This search looked for the biaxial strain in the (001) plane that brought the density of SiSn (Cm) to 5.72 g/cm³, within 0.01 g/cm³, using revTPSS calculations in VASP. Runs were possible only at 0, +1, +2 and +3 %.

The first run, at 0 %, gave 5.80 g/cm³. At this point the result was too high. It is known that stretching a crystal usually lowers its density, so the search moved to +1 %. This gave 5.78 g/cm³. The direction was right, but the target was not yet reached, so +3 % came next and gave 5.71 g/cm³. This met the target: at +3 % the value was 5.71 g/cm³, after three runs in all. Exactly 5.72 g/cm³ would have been reached at about +2.71 %, interpolating between the runs.